**Finding a wanted change in volume per atom among sodium-doped crystals**

The task is to identify, from 11 sodium-doped crystals, a crystal whose change in volume per atom equals 2.24 % within 0.10 %. I proceed candidate by candidate, calculating the change in volume per atom with PBEsol in the unnamed code.

Earlier calculations provide the distance to the site's neighbours of every candidate, and I collect them here.

| candidate | crystal structure | defect | mean distance to neighbours (Å) |
|---|---|---|---|
| LiZrAlPd | F-43m | Na-doped, cell of 32 atoms | 2.79 |
| ZrO2 | P2_1/c | Na-doped, cell of 24 atoms | 2.34 |
| KNbO3 | Amm2 | Na-doped, cell of 30 atoms | 2.82 |
| Zr2Hf3Sn | Pmm2 | Na-doped, cell of 24 atoms | 3.14 |
| Cu2ZnSnSe4 | I-4 | Na-doped, cell of 32 atoms | 2.72 |
| LiTaO3 | R3c | Na-doped, cell of 40 atoms | 2.32 |
| HfO2 | P2_1/c | Na-doped, cell of 24 atoms | 2.33 |
| Sr2HfRuO6 | I4/m | Na-doped, cell of 30 atoms | 2.84 |
| SrTiO3 | I4/mcm | Na-doped, cell of 40 atoms | 2.78 |
| BaCuSi2P3 | P2_1/m | Na-doped, cell of 42 atoms | 3.29 |
| Ge | diamond | Na-doped, cell of 32 atoms | 2.69 |

Among sodium-doped crystals, a larger distance to the site's neighbours has mostly gone together with a smaller change in volume per atom in earlier results, and I let this guide my choice.

1. The search starts with Na-doped SrTiO3. Its change in volume per atom is −0.14 %.
2. As the value is too low, I went on to Na-doped HfO2, whose distance to the site's neighbours of 2.33 Å is smaller. The calculation gives 2.51 %.
3. A straight line through the last two results puts the target at a distance to the site's neighbours of about 2.38 Å. Of the remaining candidates, Na-doped ZrO2 comes nearest, at 2.34 Å, and it gives 2.23 %.

The search is over: this is the crystal that meets the target of 2.24 %.